Here we have 10 crystals that contain calcium, and we look for one with a maximum lasting d-shell moment of 1.79 μB, within 0.02 μB. The maximum lasting d-shell moment is calculated for one candidate at a time with PBEsol+DMFT in w2dynamics 1.1.5 on the bands of Quantum ESPRESSO 7.5. Keep in mind that the structures were first relaxed with HSE06, and only then were the values calculated with another method. The calculations assume a paramagnet at 600 K.

From earlier calculations we already know the maximum instantaneous d-shell moment of each candidate. Here they are:

| candidate | structure | max. instantaneous moment of a d shell (μB) |
|---|---|---|
| BaCaInRuO6 | F-43m | 2.7 |
| Ca2ScRuO6 | C2/m | 2.7 |
| Ca2LuRuO6 | C2/m | 2.7 |
| Ca2AlRuO6 | Fm-3m | 2.6 |
| CaNiO2 | Cmcm | 1.9 |
| Ca2YRuO6 | C2/m | 2.7 |
| Ca2ScRuO6 | Fm-3m | 2.6 |
| CaNbNO2 | P4mm | 1.5 |
| Ca2RuBiO6 | Fm-3m | 2.8 |
| BaCaGaRuO6 | F-43m | 2.6 |

Here is a helpful pattern from earlier results: among crystals that contain calcium, the maximum instantaneous d-shell moment and the maximum lasting d-shell moment mostly rise together. So we let the maximum instantaneous d-shell moment guide our choice. We start with BaCaGaRuO6. Its maximum lasting d-shell moment comes out as 2.31 μB. The value is above the target. We move to a smaller maximum instantaneous d-shell moment and pick CaNiO2, with 1.9 μB, which gives 1.79 μB. This is the one we were after, with the target of 1.79 μB met, and the search ends after two runs.